**Adjusting the thickness of a film with (11-20) faces to obtain a chosen density of states near the Fermi level for NbN (WC type)**

To find the thickness of a film with (11-20) faces at which NbN (WC type) has a density of states near the Fermi level of 0.561 states/eV per atom, within 0.030 states/eV per atom, a series of PBEsol calculations was run in Quantum ESPRESSO 7.5. Only the settings 4.4, 7.3, 10.3 and 13.2 Å were available for the runs.

We start at 13.2 Å, where the calculation yields 0.389 states/eV per atom.
The opening run sat at one end of the available settings, and the value it produced was too low. The remaining candidates all lie on one side, so 10.3 Å comes next. Its result is 0.455 states/eV per atom.
Moving on in the same direction, the next run at 4.4 Å yields 0.895 states/eV per atom, as the previous step was not large enough.
With the target enclosed by the runs at 4.4 Å and 10.3 Å, the next calculation is placed at 7.3 Å, where the result is 0.552 states/eV per atom.
This meets the target of 0.561 states/eV per atom within the tolerance, so the search stops after four runs.